**Dependence of the band gap of ZrHf3S8 (single layer) on share of S replaced by Se**

For ZrHf3S8 (single layer), the share of S replaced by Se yielding a band gap of 2.70 eV to within 0.04 eV is sought. PBE0@PBE calculations with GPAW are used for this purpose. All calculations were carried out on structures previously relaxed with r2SCAN. Runs could be performed at 0, 12.5, 62.5, 75 and 100 % only.

The first run, at 75 %, gives 2.16 eV. Since the value is too low and its dependence on the setting is not yet known, a run at 100 % is added, giving 2.09 eV. As the value moved away from the target, the search is turned around, and the next run at 12.5 % yields 2.70 eV. With this value, the target of 2.70 eV is reached within the tolerance after three runs, and the search was stopped.